### Screening films that contain nitrogen by ionisation energy

This entry searches 9 films that contain nitrogen for one whose ionisation energy is 6.071 eV to within 0.100 eV. Candidates are calculated one after another with r2SCAN, using GPAW. Structural relaxation was done separately, with PBEsol, prior to the calculations reported here. Earlier calculations have already provided the band gap of every candidate, summarised in the table that follows.

| candidate | crystal structure | film | band gap (eV) |
|---|---|---|---|
| YScN2(110) | P4/mmm | 11.7 Å | 0.386 |
| Al2GaP2N(100) | Imm2 | 9.0 Å | 1.199 |
| AlN(110) | zinc blende | 9.3 Å | 3.187 |
| InN(110) | zinc blende | 7.1 Å | 0.815 |
| YN(001) | – | 7 Å, Y at the surface | 0.710 |
| GaN(110) | zinc blende | 6.4 Å | 2.099 |
| GaInAsN(11-20) | P3m1 | 7.5 Å | 0.877 |
| Li3N(10-10) | P6/mmm | 9.4 Å | 1.176 |
| AlGaAsN(11-20) | P3m1 | 7.0 Å | 1.324 |

Within films that contain nitrogen, previous results suggest that a larger band gap usually comes with a higher ionisation energy, so the band gap serves as a guide.

Starting with InN(110), the calculation gives 5.460 eV. As the result is too low, the search moves to a larger band gap and takes Al2GaP2N(100) (1.199 eV), which comes out at 5.442 eV. With Al2GaP2N(100) the value went the wrong way, despite what the band gap suggested, so more than the band gap is at work here. Further candidates follow. As the result is too low, the search moves to a larger band gap and takes AlGaAsN(11-20) (1.324 eV), which comes out at 5.090 eV. The rule of thumb fails for AlGaAsN(11-20), whose result lies further from the target than before. Evidently the band gap is not the only factor, and the search proceeds. To bring the result up, a crystal with a larger band gap is needed, and GaN(110), with a band gap of 2.099 eV, gives 6.074 eV. The result lies within the allowed deviation from the target, and this crystal ends the search.